We looked for the strain along [100] under uniaxial stress at which the band gap of Si3Ge3N8 (Imm2) comes to 2.03 eV, allowing a tolerance of 0.01 eV. Each run used PBE in Quantum ESPRESSO. Bear in mind that we can only look at 0, +0.75, +1.5 and +2.25 %, since those are the settings for which runs can be done here.

A first calculation at 0 % yields 2.10 eV. The first run sat at one end of the available settings and its value came out too high. That leaves only the settings on one side, so the next run uses +1.5 %, which gives 2.03 eV. At +1.5 % the result is 2.03 eV, close enough to 2.03 eV. The search took two runs.